## Matching a target minimum direct gap within crystals of four elements

Using PBEsol in VASP, I calculate the minimum direct gap of 17 crystals of four elements one at a time until one reaches 0.91 eV within 0.10 eV.

The table gives the formation energy of each candidate, taken from earlier calculations.

```
candidate   structure  formation energy (eV/atom)
Sc2SnPbO6         R-3                     -2.4624
KLaTiO4          I4mm                     -3.0245
KCNO             Pbcm                     -1.0093
HfCdSi2O7          C2                     -2.7984
RbNaLi2O2      Pmn2_1                     -1.4346
LaLuMgSe4        I4mm                     -1.3977
BaCaLi2As2      P-3m1                     -1.0390
HfAg2PbS4        C2/m                     -0.7035
Cd2Pb3SeS4        R3m                     -0.5255
YGaInN3          C2/m                     -0.5562
CaSn2PbO6        P4mm                     -1.8468
Ca2MgSO6        Fm-3m                     -2.3274
Ba2LaAg5S6       C2/m                     -1.0870
YSc4InN6         P2/m                     -1.6461
Sr3HfPb2O9       Cmmm                     -2.2986
CaPb3Se2S2       R-3m                     -0.9085
Sc2GaBiO6          Cm                     -2.5385
```

The choice follows what earlier results show for crystals of four elements, namely that the minimum direct gap tends to fall as the formation energy rises. My first run is for KCNO, and the result is 4.72 eV. Above the target. A crystal with a higher formation energy comes next, Cd2Pb3SeS4 with -0.5255 eV/atom, giving 0.55 eV. A linear estimate from the last two results gives a formation energy of roughly -0.5673 eV/atom. The closest remaining candidate is YGaInN3 (-0.5562 eV/atom), which yields 0.89 eV. That matches the target of 0.91 eV within the tolerance, and I stop after three runs.